# Search over share of Mo replaced by Nb for a set lattice parameter a in MoS2 (P6_3/mmc)

For MoS2 (P6_3/mmc), the question is which share of Mo replaced by Nb gives a lattice parameter a of 3.300 Å, to within 0.008 Å. It is answered with rVV10 calculations in VASP. Runs can be performed only at 0, 25, 50, 75 and 100 %.

First run: 3.216 Å at 0 %.
Because the opening run sat at an extreme of the range and fell short, the search can move in one direction only. 25 % is next and yields 3.260 Å.
A linear estimate from the last two runs puts the target near 48 %. The closest setting available, 50 %, gives 3.304 Å.
That is close enough to 3.300 Å, and the search finishes here.